Crystals of two elements: selection by refractive index

The aim is to find, among 12 crystals of two elements, one with a refractive index of 1.740 to within 0.050. Candidates are calculated one after another using PBEsol in VASP. Earlier calculations give the band gap of each candidate, as listed below.

| candidate | band gap (eV) |
|---|---|
| CsF (rock salt) | 5.36 |
| CsCl (P6_3/mmc) | 4.57 |
| MgSe (wurtzite) | 2.52 |
| GeO2 (P6_3/mmc) | 2.86 |
| AgBr (rock salt) | 0.50 |
| MgO (wurtzite) | 3.37 |
| TiO2 (Pbcn) | 2.63 |
| KCl (rock salt) | 5.09 |
| TiO2 (P2_1/c) | 2.23 |
| KS (P-62m) | 1.42 |
| B2O3 (P3_121) | 6.34 |
| SiC (wurtzite) | 2.12 |

Previous results show a trend within crystals of two elements: a larger band gap mostly goes with a lower refractive index. The search uses this to choose.

The search starts with CsF, whose refractive index is found to be 1.554. Too low a result leads to CsCl, a candidate with a smaller band gap (4.57 eV). The calculation gives 1.468. For CsCl, the result departs from the target instead of approaching it, so the band gap alone does not decide the outcome. The search goes on. A smaller band gap is needed after this low result, and MgO, at 3.37 eV, is calculated next, giving 1.735. Since its value falls within the tolerance, this crystal is the one sought.